We look for the biaxial strain in the (0001) plane that gives La2O3 (P-3m1) a band gap of 3.74 eV, within 0.01 eV. Each run is a revPBE calculation in FLEUR. The structures used here come from an earlier relaxation with PBE, which is another method. Pick the setting from this list: 0, +1, +2 and +3 %. Other values cannot be run.

The search starts at 0 %, with a result of 3.89 eV.

The first setting was at the edge of the range. Its result is too high. The remaining settings all lie on one side of it. Next comes +2 %, which gives 3.74 eV.

We are close enough to 3.74 eV now, so we stop. In total we made two runs.